This search looked for a crystal among 12 crystals that contain thorium with an elastic constant C13 of 40.2 GPa, within 2.0 GPa. The elastic constant C13 was computed one candidate at a time, with PET-OMat-S in UPET. Earlier calculations had given the mean nearest-neighbour distance for each candidate, as shown in the following table.

```
candidate          mean nearest-neighbour distance (Å)
ThNi2Si2 (I4/mmm)                               2.5012
ThAl8Cu4 (I4/mmm)                               2.6477
ThAsTe (P4/nmm)                                 3.1194
ThAs2 (P4/nmm)                                  2.9541
ThSbTe (P4/nmm)                                 3.2398
ThFe2 (I4/mmm)                                  2.6392
ThPb2 (P4/nmm)                                  3.2621
ThAl2Au2 (P4/nmm)                               2.7066
ThZn2 (P6/mmm)                                  2.8293
ThCoPb (P-62m)                                  2.8991
ThRu2Si2 (I4/mmm)                               2.5673
ThAl8Ni4 (I4/mmm)                               2.6071
```

Earlier results for crystals that contain thorium showed that those with a larger mean nearest-neighbour distance mostly had a lower elastic constant C13, and this was used to guide the choice of candidates.

1. For the first candidate, ThAl8Ni4, the elastic constant C13 was 52.6 GPa.
2. Because the result was too high, the search turned to a larger mean nearest-neighbour distance. ThAl2Au2, with a mean nearest-neighbour distance of 2.7066 Å, gave 89.2 GPa.
3. With ThAl2Au2, the value moved away from the target instead of toward it. This showed that the mean nearest-neighbour distance alone did not decide the result, and the search was continued. To bring the value down, a candidate with a larger mean nearest-neighbour distance was needed. The choice was ThSbTe, at 3.2398 Å, and its result was 39.9 GPa.

Since this was close enough to 40.2 GPa, this crystal was the one looked for and the search ended after three runs.